This search looks for the biaxial strain in the (001) plane that brings the mean nearest-neighbour distance of TiWN (Cm) to 2.0467 Å (tolerance 0.0008 Å). Calculations use PET-OMAD-S in UPET. The available settings are limited to -2.25, -1.5, -0.75 and 0 %, and the answer must be sought among these.

Run 1 at −1.5 % gives 2.0518 Å. −2.25 % is the next setting to try, since the current value is too high and stretching a crystal usually moves its atoms apart. It comes out at 2.0467 Å. That is within the tolerance, so the search stops here after two runs.